Tuning the volume per atom of Nb2N (P-31m) by means of the biaxial strain in the (0001) plane

The aim here is to find the biaxial strain in the (0001) plane at which Nb2N (P-31m) has a volume per atom of 13.523 Å³, within 0.030 Å³, using PET-OMAD-S calculations in UPET 0.3.1. Calculations can be carried out only at -2.4, -1.2, 0, +1.2 and +2.4 %, so any answer is restricted to these settings.

The first run, at 0 %, gives 13.213 Å³. Because stretching a crystal usually gives it more volume and the current value is too low, the workflow selects +1.2 % as the next setting. It returns 13.366 Å³. The last two runs, joined by a straight line, point to about +2.4 %. Running at the nearest available setting, +2.4 %, gives 13.524 Å³. With this value inside the tolerance, the workflow finishes.